Screening crystals that contain aluminium by effective electron mass

Target: an effective electron mass of 0.79 mₑ, give or take 0.01 mₑ. Candidates: 15 crystals that contain aluminium. Method: AM05 in Quantum ESPRESSO, one crystal per run. The crystal structures were relaxed beforehand with PBEsol, a different method from the one used here. Here is the minimum direct gap of each candidate, known from earlier calculations:

```
candidate	structure	minimum direct gap (eV)
ScAl2GaN4	P-42m	3.325
Al2GaInN4	P-42m	1.852
YAl2GaO6	R32	2.678
YAl2InO6	R32	2.289
YAl2GaN4	P-42m	2.508
ScZnAlO4	R3m	3.218
AlInS3	P6_3/mmc	1.176
Sc2AlInN4	P-4m2	1.755
Al2GaInN4	P4/mmm	2.249
Al2GaSb3	Imm2	0.872
YSc2Al3N6	Cm	2.650
AlGa4P5	R3m	1.749
Al2GaInO6	R3	3.330
AlInAsP	R3m	0.756
YAlO3	Imma	4.376
```

The choice is guided by earlier results for crystals that contain aluminium, in which a larger minimum direct gap mostly meant a larger effective electron mass.

First candidate: AlInAsP. Its effective electron mass comes out at 0.08 mₑ. Below target. Next is YAlO3, with a larger minimum direct gap of 4.376 eV. Result: 0.78 mₑ. That fits, so the search stops with this crystal after two runs.